Which of 9 crystals of space group R3 has a volume per atom of 13.2 Å³, within 0.2 Å³? The volume per atom is calculated for one candidate at a time with SevenNet-0 in SevenNet. The following table gives the known mean atomic mass of each candidate.

| candidate | mean atomic mass (u) |
|---|---|
| Al2RuBiO6 | 46.00 |
| YSc3O6 | 31.98 |
| Co4Se7S | 68.38 |
| YAl2GaO6 | 30.86 |
| ZnPdPb2O6 | 68.22 |
| Zn2CdO3 | 48.53 |
| Li2HfWO6 | 47.22 |
| LaY2ScO6 | 45.77 |
| Mg2ZrGeO6 | 30.85 |

Earlier work on crystals of space group R3 shows a common tendency. Those with the higher mean atomic mass mostly also have the larger volume per atom. The next candidate is chosen with this in mind.

The search starts with Zn2CdO3. The result is 13.8 Å³. The next candidate, LaY2ScO6, has a lower mean atomic mass of 45.77 u, since the last result was too high. It gives 14.9 Å³. Contrary to the rule of thumb, LaY2ScO6 takes the result further from the target. Other factors besides the mean atomic mass must play a part. We go on. The next candidate, YSc3O6, has a lower mean atomic mass of 31.98 u, since the last result was too high. It gives 13.0 Å³. The tolerance is satisfied. The search ends with this crystal.